Here is the question. At which biaxial strain in the (100) plane does the strain normal to the plane of GaInAsP (Pm) reach -1.5 %, within 0.2 %? We answer it with LDA calculations in CP2K 2026.2. Nothing between the listed points is computed. The available settings are -3, -1.5, +1.5 and +3 %.

The search begins at -1.5 %, which gives 0.9 %. Right now we are too high. From physics, a crystal that is stretched in a plane usually gets thinner across it. So the next run should use +1.5 %. That run gives -0.8 %.

Use the last two points for a linear estimate. That gives about +2.7 %. The available setting nearest to it is +3 %, with -1.6 %. That result falls inside the tolerance. The search ends here, with three runs in total.